Which of 12 crystals of space group P-43m that contain antimony reaches a longitudinal speed of sound of 3.61 km/s? A deviation of up to 0.07 km/s is accepted. The candidates are calculated one after the other, using PET-MAD-S 1.6 in UPET. Known mean atomic masses of the candidates:

\begin{tabular}{lr}
\hline
candidate & mean atomic mass (u) \\
\hline
Ga4Sb3As & 89.9 \\
In4SbP3 & 84.2 \\
Ga4Sb3P & 84.4 \\
In4SbAs3 & 100.7 \\
GaIn3Sb4 & 112.7 \\
Ga3InSb4 & 101.4 \\
In4Sb3P & 106.9 \\
Li4Zn4SbP3 & 42.0 \\
Al4SbAs3 & 56.8 \\
Al3GaSb4 & 79.7 \\
Ga4SbP3 & 61.7 \\
Li4Zn4Sb3P & 57.1 \\
\hline
\end{tabular}

Guide for the search: earlier results for crystals of space group P-43m that contain antimony. In these, the longitudinal speed of sound is mostly lower where the mean atomic mass is higher.

The first candidate is Ga4Sb3P. Its longitudinal speed of sound comes out as 4.30 km/s. The value lies above the target. So the next candidate should have a higher mean atomic mass. In4Sb3P is chosen, at 106.9 u. Its result is 3.71 km/s. The target should lie near a mean atomic mass of 110.7 u, by a straight line through the last two results. GaIn3Sb4 has 112.7 u, the nearest value left. The calculation gives 3.60 km/s. This crystal matches the target of 3.61 km/s. The search is complete after three runs.